**Finding a crystal with the wanted formation energy among crystals of four elements**

This page follows a search among 10 crystals of four elements for a formation energy of -2.4222 eV/atom, within 0.0900 eV/atom. Each candidate gets its own PBEsol calculation in CP2K 2026.2. The following table gives the mean atomic mass, known in advance, for each candidate.

| candidate | structure | mean atomic mass (u) |
|---|---|---|
| TaNb2VS10 | Cm | 52.74 |
| ZrSnPb2O6 | Fm-3m | 72.03 |
| Li2InSbSe4 | I-4m2 | 70.79 |
| AlIn5Sb3As3 | P3m1 | 99.26 |
| CoPdRu2Si8 | R-3m | 49.35 |
| Ta2WCN2 | Pm | 97.63 |
| BaSrTi2O6 | R3m | 41.67 |
| ZrSi2SnO8 | Immm | 32.84 |
| MnAl2RePb2 | P-4m2 | 118.25 |
| ZnPb4TeSe4 | P3m1 | 133.77 |

For crystals of four elements, earlier results link a higher mean atomic mass to a higher formation energy in most cases, and we pick candidates accordingly.

The first candidate is TaNb2VS10, and its formation energy comes out as -0.6161 eV/atom. This is too high, so we move to a crystal with a lower mean atomic mass: ZrSi2SnO8, with 32.84 u. It gives -2.4520 eV/atom. This is the crystal we look for, and no further candidates are needed.